This search aims to identify, among 15 crystals of space group R3c, one whose volume per atom equals 21.486 Å³ within 0.400 Å³. The volume per atom of each candidate is computed individually with SevenNet-0 in SevenNet.

The table below gives the known mean atomic mass of every candidate.

```
candidate  mean atomic mass (u)
HfCdO3                     67.8
MgZrO3                     32.7
LuAlO3                     50.0
TiFeO3                     30.3
SnPbO3                     74.8
Ag3AsO3                    63.8
YGaO3                      41.3
BiFeO3                     62.6
AlInS3                     47.6
FeSbSe3                    82.9
NaTaO3                     50.4
ScInO3                     41.6
TiZnO3                     32.2
CsSnF3                     61.7
TiGaO3                     33.1
```

Earlier results for crystals of space group R3c show that those with a higher mean atomic mass mostly have a larger volume per atom. This guides the choice of candidates. Beginning with Ag3AsO3, the calculation yields a volume per atom of 14.525 Å³. To bring the result up, a candidate with a higher mean atomic mass is needed. The next calculation is for FeSbSe3, with a mean atomic mass of 82.9 u, and gives 21.267 Å³. The result matches the target of 21.486 Å³ within the tolerance, so this crystal is the one sought, found after two runs.